Using CP2K at the PBE level, we search for the pressure at which PbSb2O6 (R-3m) attains a minimum direct gap of 2.272 eV, to within 0.007 eV. The settings considered here are limited to 0, 1.5, 3 and 4.5 GPa.

At 1.5 GPa, the first run returns 2.187 eV.
This falls short of the target, and a single run does not indicate the direction of change, so a second run is performed at 4.5 GPa, giving 2.269 eV.
The result agrees with 2.272 eV to within the tolerance, so the search ends here, after two runs in total.